**Matching a required elastic constant C13 among crystals of four elements**

Task: find which of 8 crystals of four elements has an elastic constant C13 of 95 GPa, within 3 GPa. Elastic constant C13 is calculated one candidate at a time with MACE-MPA-0+D3(BJ) in MACE.

The table lists the formation energy of every candidate, taken from earlier calculations.

\begin{tabular}{lrr}
\hline
candidate & structure & formation energy (eV/atom) \\
\hline
Sc2Zn2CdO6 & R3m & -2.4101 \\
Al2Ga3As4P & R3m & -0.3755 \\
Al2CdSiO6 & P-3m1 & -2.4081 \\
YScAl2O6 & R3 & -3.3952 \\
Ga8Te2Se3S3 & P3m1 & -0.5442 \\
LaSc2RuO6 & R3 & -2.8984 \\
Zn3Cd2HgTe6 & P3m1 & -0.3082 \\
Cd2SiGeN4 & I-4 & -0.4066 \\
\hline
\end{tabular}

In earlier results for crystals of four elements, the formation energy and the elastic constant C13 mostly move in opposite directions. A candidate with a higher formation energy is therefore expected to have a lower elastic constant C13. YScAl2O6 is calculated first and gives 109 GPa. The result is above target. Next is LaSc2RuO6, with a higher formation energy of -2.8984 eV/atom, giving 100 GPa. The last two results, joined by a straight line, point to a formation energy of about -2.6224 eV/atom. Next is Sc2Zn2CdO6 (-2.4101 eV/atom): 83 GPa. Search closed without a match after three runs. The results so far and the search rule indicate that the wanted crystal should have a formation energy between -2.8984 eV/atom and -2.4101 eV/atom. None of the untried candidates falls in that interval. Closest result: LaSc2RuO6, at 100 GPa.